## Finding a crystal with a chosen electron affinity among films that contain lithium

Here we search among crystals. There are 8 films that contain lithium to choose from. We want an electron affinity of 1.582 eV (within 0.100 eV). Each calculation uses SIESTA 5.4.2 with LDA and covers one candidate.

Before we start, here is the mean nearest-neighbour distance of each candidate, taken from earlier calculations.

| candidate | crystal structure | film | mean nearest-neighbour distance (Å) |
|---|---|---|---|
| Na3Li2Cl5(001) | – | 14 Å, Li at the surface | 2.567 |
| Li3Ag2F5(001) | – | 10 Å, Ag at the surface | 2.011 |
| RbLiO(11-20) | P6_3/mmc | 5.1 Å | 2.097 |
| Li2S(11-20) | P6_3/mmc | 3.9 Å | 2.327 |
| Na2LiBi(10-10) | – | 9 Å, Li at the surface | 2.851 |
| Li2TiF6(001) | P4_2/mnm | 4.5 Å | 1.863 |
| LiBiO3(11-20) | R-3c | 5.4 Å | 2.016 |
| LiGaO2(100) | Pna2_1 | 8.1 Å | 1.801 |

For films that contain lithium, past results show a trend. When the mean nearest-neighbour distance is larger, the electron affinity is mostly smaller. We let this guide the search. First up: Li2TiF6(001). We get an electron affinity of 3.623 eV. Too high, so the next pick has a larger mean nearest-neighbour distance. That is Li2S(11-20), at 2.327 Å, and it comes out at 1.526 eV. So this is the crystal that matches the target of 1.582 eV. The search ends.